## A target mean nearest-neighbour distance among crystals that contain indium

We search 14 crystals that contain indium for one with a mean nearest-neighbour distance of 2.129 Å, within 0.020 Å. One candidate at a time is calculated with PBEsol in the unnamed code.

We already know the mean atomic mass of each candidate. These values are listed here.

```
candidate           mean atomic mass (u)
Mn3In2Re3C2 (P4mm)                 97.71
Ti2InC (P6_3/mmc)                  55.64
Al2Ga3InAs2N4 (P1)                 48.65
AlIn4Sb2As3 (Cm)                   95.45
Ga3InN4 (Cm)                       47.50
Al3InAs4 (Pmm2)                    61.93
Al6In2As5N3 (Pm)                   50.51
Al2In2AsP3 (Cm)                    56.43
Al3InP4 (I-42m)                    39.96
Sc3InN4 (I4/mmm)                   38.21
Ga3InSb2AsP (Cm)                   84.18
Al3Ga2InAs3P3 (Cm)                 54.41
GaIn4As5 (R3m)                     90.36
InNiAg (I4mm)                      93.79
```

To decide which candidate to try, we use what is known about crystals that contain indium. Earlier results show that those with a higher mean atomic mass mostly have a larger mean nearest-neighbour distance.

The first calculation is for GaIn4As5 and gives 2.578 Å.

To lower the result, we choose a lower mean atomic mass. The candidate Ga3InN4 (47.50 u) gives 1.967 Å.

From the last two results, a straight line points to a mean atomic mass near 58.86 u. Al2In2AsP3 is nearest among those left, with 56.43 u, and gives 2.426 Å.

Linear estimate from the last two results: mean atomic mass about 50.65 u. The nearest remaining candidate, Al6In2As5N3 at 50.51 u, gives 2.128 Å.

This result is within the tolerance, so this is the crystal being sought.